The task is to find, among 12 crystals that contain hafnium, one with a formation energy of -0.54 eV/atom, within 0.10 eV/atom. Candidates are calculated one by one with PBEsol in VASP 6.6.1. The table lists the mean nearest-neighbour distance of each candidate from earlier calculations.

```
candidate,mean nearest-neighbour distance (Å)
HfTiNb2O8 (Cmm2),2.01
Zr2HfGeO8 (Pmmm),2.01
ZrHf2VO8 (C2/m),2.11
Zr2HfTiN2 (Amm2),2.17
Hf5Nb (Pmm2),2.87
ZrHf2WN4 (P-3m1),2.24
SrHfAl2O6 (R32),1.95
BaSrHfTiO6 (I-4),2.14
HfRhSn (P-62m),2.71
Hf2P2S (P-3m1),2.57
Mg4HfN4 (P-43m),2.10
Hf4Nb2CN5 (P-3m1),2.21
```

We rely on a trend seen in crystals that contain hafnium. There, the formation energy is mostly higher when the mean nearest-neighbour distance is larger. The trend applies only to crystals that contain hafnium. We start with ZrHf2VO8, which gives -3.18 eV/atom. This is too low. The next candidate should have a larger mean nearest-neighbour distance. HfRhSn, at 2.71 Å, gives -0.59 eV/atom. This crystal meets the target. No further candidates are needed.